Using rev-vdW-DF2 in VASP, I compute the density of one candidate after another among 14 crystals that contain silicon until one is at 3.5 g/cm³ to within 0.1 g/cm³.

Candidates with their mean atomic mass, known in advance:

| candidate | structure | mean atomic mass (u) |
|---|---|---|
| CuSiO3 | Pmma | 27.93 |
| Zr2Si6Ge3C5 | P3m1 | 39.31 |
| SiCl3 | C2/m | 33.61 |
| MgSi2GeO6 | R3 | 24.91 |
| Ti2VWSi8 | C222 | 46.27 |
| InCuSi | I4mm | 68.82 |
| HfTa3Si4 | Pm | 104.21 |
| Si4Ge2PbC3 | Imm2 | 50.08 |
| Hf2Si4Ge3C3 | P3m1 | 60.27 |
| BaSiN2 | P-6m2 | 48.36 |
| Cr2SiPbO6 | P4mm | 43.53 |
| Si4Ge2SnC3 | Imm2 | 41.23 |
| TiSi3C4 | Pmm2 | 22.52 |
| MnSi | P2_13 | 41.51 |

Among crystals that contain silicon, a higher mean atomic mass has mostly gone with a higher density in earlier results, so I let that guide the choice.

Candidate 1 is InCuSi. Result: 6.6 g/cm³. To bring the value down I chose Zr2Si6Ge3C5, whose mean atomic mass of 39.31 u is lower. Its result is 4.4 g/cm³. A straight line through the last two results puts the target at a mean atomic mass of about 27.24 u. Among those left, CuSiO3 comes nearest (27.93 u), and it gives 4.0 g/cm³. Above target. Next candidate: TiSi3C4, mean atomic mass 22.52 u, which is lower. It gives 3.0 g/cm³. By a straight line through the last two points, the target lies at a mean atomic mass of about 25.23 u. Of the candidates left, MgSi2GeO6 is closest with 24.91 u. It gives 3.5 g/cm³. Close enough to 3.5 g/cm³. This is the one.